Adjusting thickness of a film with (100) faces to reach a set electron affinity for Al2AsP (P-4m2)

Search over the thickness of a film with (100) faces for Al2AsP (P-4m2), target electron affinity 5.214 eV, tolerance 0.030 eV. Method LDA, program CP2K. All structures had been relaxed with PBE prior to the calculations. Runs can be set up at 6, 9.9, 13.9 and 17.9 Å. Intermediate settings are not possible.

The first calculation, at 9.9 Å, yields 4.720 eV.

The value is below the target, and the direction is not yet known. Second run at 17.9 Å gives 4.559 eV.

Wrong direction. Run at 6 Å, on the other side, gives 5.232 eV.

That meets the target 5.214 eV within tolerance. Search stopped after three runs.